### Identifying one of the crystals that contain tantalum with a specified net spin moment per atom

Among 8 crystals that contain tantalum, a crystal with a net spin moment per atom of 0.40 μB is sought, within a tolerance of 0.01 μB. Each candidate is calculated in turn, with PBE in VASP 6.6.1. All calculations start from geometries relaxed with PBEsol. The candidates and their density of states near the Fermi level, as obtained in earlier calculations, are as follows.

```
candidate,structure,DOS within 0.2 eV of the Fermi level (states/eV per atom)
TaCrO4,Cmmm,0.1
Ca2TaFeO6,P4/mmm,0.3
TaFeGe2O6,P4/mmm,0.4
TaMnC2,Amm2,0.5
TaCrC2,R-3m,0.5
TaMnGe4,C2/m,0.4
TiTa2VGe4,P2/m,0.7
TaMnB4,R3m,0.4
```

The choice is guided by a trend seen in earlier results for crystals that contain tantalum: where the density of states near the Fermi level is higher, the net spin moment per atom is mostly smaller.

For TaFeGe2O6, the first candidate, the calculation gave 0.24 μB. Too low. Following the rule of thumb, TaCrO4 was chosen next for its lower density of states near the Fermi level of 0.1 states/eV per atom, and it gave 0.50 μB. The value lies above the target. The next calculation was for Ca2TaFeO6, which has a higher density of states near the Fermi level (0.3 states/eV per atom), and the result was 0.26 μB. After three runs, no crystal meeting the condition has been found. The results and the search rule together place the density of states near the Fermi level of the wanted crystal between 0.1 states/eV per atom and 0.3 states/eV per atom, a range that no remaining candidate occupies. Nearest to the target of 0.40 μB was TaCrO4, with 0.50 μB.